This entry records a search among 10 crystals of two elements for one with a minimum direct gap of 0.773 eV, to within 0.100 eV. Candidates are calculated one after another using LDA in GPAW. Prior to these calculations, all structures had been relaxed using r2SCAN.

As a guide, the mean atomic mass of each candidate is tabulated below.

| candidate | structure | mean atomic mass (u) |
|---|---|---|
| Be2C | antifluorite | 10.01 |
| MoN2 | P-6m2 | 41.32 |
| LiCl | rock salt | 21.20 |
| RuAs2 | Pnnm | 83.64 |
| Al2O3 | R3m | 20.39 |
| MgO | P4_2/mnm | 20.15 |
| GaP | wurtzite | 50.35 |
| ZrO2 | Pca2_1 | 41.07 |
| HgF2 | fluorite | 79.53 |
| SiSe2 | P3_121 | 62.01 |

The choice is guided by a trend seen in earlier results for crystals of two elements: where the mean atomic mass is higher, the minimum direct gap is mostly smaller. The search began with LiCl. Its minimum direct gap came out as 6.077 eV. The result exceeds the target. The next candidate is therefore RuAs2, whose mean atomic mass is higher at 83.64 u. Its result was 0.744 eV. RuAs2 gives 0.744 eV, which satisfies the target of 0.773 eV. This concludes the search, which required two runs.